Calculations with PBEsol in FLEUR are used to identify the pressure that brings the Fermi velocity of PtSn (NiAs type) to 9.818 ×10⁵ m/s, within 0.020 ×10⁵ m/s. Only the settings 0, 2, 4 and 6 GPa are accessible to calculation.

The search begins at 0 GPa, where the result is 9.689 ×10⁵ m/s. At the limit of the range the value obtained was lower than required. The search therefore moves inward to 4 GPa, for which the calculation gives 9.930 ×10⁵ m/s. The last two runs, joined by a straight line, indicate the target at roughly 2.1 GPa. The closest setting that can be used is 2 GPa, where the result is 9.812 ×10⁵ m/s. The value falls within the accepted tolerance, which brings the search to an end after three runs.

The complete set of runs is given in the table below, in chronological order.

| pressure (GPa) | mean Fermi velocity (×10⁵ m/s) |
|---|---|
| 0 | 9.689 |
| 4 | 9.930 |
| 2 | 9.812 |